This search looks for the biaxial strain in the (0001) plane that brings the minimum direct gap of LaYO3 (P3m1) to 4.445 eV, within 0.009 eV, using PBE in VASP 6.6.1. We can run at -1.2, 0, +1.2 and +2.4 %, nothing in between.

At +2.4 % the result is 4.267 eV.

The first run used an extreme setting and gave a value that is too low, so only settings on one side remain. Next is 0 %, which gives 4.428 eV.

The last change moved toward the target without reaching it, so -1.2 % is next and gives 4.475 eV.

No setting meets the target of 4.445 eV. The results of -1.2 % and 0 %, neighbouring settings, lie on either side of it, but neither is within the tolerance. Closest is 0 %, with 4.428 eV. A straight line between the two results reaches 4.445 eV at about -0.4 %.